Finding the biaxial strain in the (0001) plane that gives Bi2S3 (R-3m) a desired mean nearest-neighbour distance

This section seeks the biaxial strain in the (0001) plane at which Bi2S3 (R-3m) attains a mean nearest-neighbour distance of 2.7674 Å, to within 0.0010 Å, using r2SCAN+D3(BJ) as implemented in VASP. Calculations are available only at -1.5, -0.75, 0, +0.75 and +1.5 %, so the answer can be given only in terms of these settings.

The search begins at 0 %, where the calculation yields 2.7731 Å.

The present value is too high. Given that stretching a crystal usually moves its atoms apart, the appropriate step is towards -0.75 %, and the run at that setting returned 2.7669 Å. Since this agrees with the target of 2.7674 Å within the tolerance, no further runs are needed.